# Locating the biaxial strain in its plane that sets the band gap of HfTeSe (single layer)

The aim was to find the biaxial strain in its plane that brings the band gap of HfTeSe (single layer) to 0.51 eV, within 0.02 eV. The calculations used r2SCAN in GPAW 26.7.0. Runs can be performed at 0, +0.75, +1.5 and +3 %, and at no other setting.

We started at 0 % and obtained 0.31 eV.

The search began at an extreme setting. That run gave a value below the target. All remaining candidates therefore lie on one side. The next run, at +0.75 %, gives 0.41 eV.

A linear estimate from the last two runs places the target near +1.50 %. We used the nearest available setting, +1.5 %, and obtained 0.51 eV.

This lies within the tolerance of the target value. No further runs are needed.

The table below lists all runs described above in the order in which they were performed.

```
strain (%)  band gap (eV)
0                    0.31
0.75                 0.41
1.5                  0.51
```